### Search among crystals that contain indium by band gap

Which of 15 crystals that contain indium has a band gap of 0.42 eV, within 0.10 eV? The band gap is calculated for one candidate at a time with LDA in GPAW. All calculations use structures relaxed beforehand with r2SCAN. The following table lists the known mean atomic mass of every candidate.

| candidate | structure | mean atomic mass (u) |
|---|---|---|
| AlInSbAs | P3m1 | 84.62 |
| Sc2In2P3F3 | C2 | 46.95 |
| Ga3InSbP3 | Cm | 67.33 |
| AlGa2InSb4 | Pmm2 | 96.04 |
| GaIn3O6 | R3 | 51.02 |
| NbInO4 | P2/c | 45.29 |
| AlGaInBiSb4 | I-4 | 113.44 |
| InAu2 | P6_3/mmc | 169.59 |
| InCuO2 | R-3m | 52.59 |
| InAlN2 | Pca2_1 | 42.45 |
| In2SnTe4 | I-4m2 | 122.68 |
| InBr | Cmcm | 97.36 |
| Ga2InSbAs2 | P3m1 | 87.64 |
| Mg3ScAl3In2O12 | Cm | 29.54 |
| InCuAg | P-6m2 | 95.41 |

Earlier results for crystals that contain indium show that those with a higher mean atomic mass mostly have a smaller band gap. This guides the choice of candidates.

Starting with AlInSbAs, the calculation gives 0.00 eV. With the value below the target, Ga3InSbP3 is tried next for its lower mean atomic mass of 67.33 u. The result is 0.28 eV. Next is InCuO2, with a mean atomic mass of 52.59 u, closest among the remaining candidates to the estimate of 58.69 u from a straight line through the last two results. It gives 0.37 eV. The target of 0.42 eV is met within the tolerance by this crystal, and no further candidates are needed.